# A search among crystals that contain tin for a crystal with a given minimum direct gap

Which of 11 crystals that contain tin has a minimum direct gap of 3.26 eV, within 0.05 eV? We calculate the minimum direct gap one candidate at a time with PBEsol in Quantum ESPRESSO.

The table below gives the formation energy of each candidate, taken from earlier calculations.

```
candidate,structure,formation energy (eV/atom)
ZrSnPb2O6,Cm,-1.9862
ZrGe2SnO6,P4/mmm,-1.5662
Ge2SnO6,C2/c,-1.6630
Li8ZrSnO8,Amm2,-2.1856
ZnSnO3,R-3,-1.5917
SnSO,P2_13,-0.8563
SrMoSnO6,P312,-2.1837
SiGeSn2N4,Pmc2_1,-0.3197
GeSnO3,cubic perovskite,-1.0633
Si5SnC6,P3m1,-0.0037
SnH5CN2Cl3,Amm2,-0.6008
```

For crystals that contain tin, earlier results indicate that the minimum direct gap is mostly smaller where the formation energy is higher, and the search made use of this.

The first calculation, for ZrSnPb2O6, yields 2.50 eV.

Since the result lies below the target, we turn to a crystal with a lower formation energy, namely Li8ZrSnO8 (−2.1856 eV/atom), which yields 3.25 eV.

Since this result lies within the tolerance, the crystal is the one sought, and no further candidates were needed.